**Crystals that contain gallium: identification of a crystal with a target band gap**

Target: a band gap of 1.462 eV, within 0.100 eV. Candidates: 12 crystals that contain gallium. Method: vdW-DF in SIESTA, one candidate per run. The input structures were relaxed with PBEsol prior to this work.

Candidates and their known mean atomic masses:

```
candidate      structure  mean atomic mass (u)
ScGa2BN4              Pm                  31.4
ScAlGaInO6            R3                  35.2
YSc3Ga3In2Sb9       P31m                  97.7
NbCr2Ga             Ama2                  66.7
Al3GaO6               R3                  24.7
ScAl2Ga5O12           R3                  32.0
LaAl2Ga5O12           R3                  36.7
ScAlGaN3            I4mm                  30.6
AlGa5SbP5           P3m1                  54.4
InGaZnO4             R3m                  44.8
GaInN2              P3m1                  53.1
AlGa2N3               Cm                  34.7
```

The selection uses a trend from earlier results for crystals that contain gallium: where the mean atomic mass is higher, the band gap is mostly smaller.

The search starts with ScGa2BN4, which gives 2.655 eV. Above target. Next is InGaZnO4, with a higher mean atomic mass (44.8 u). Result: 1.519 eV. The crystal therefore matches the target, and no further candidates are needed.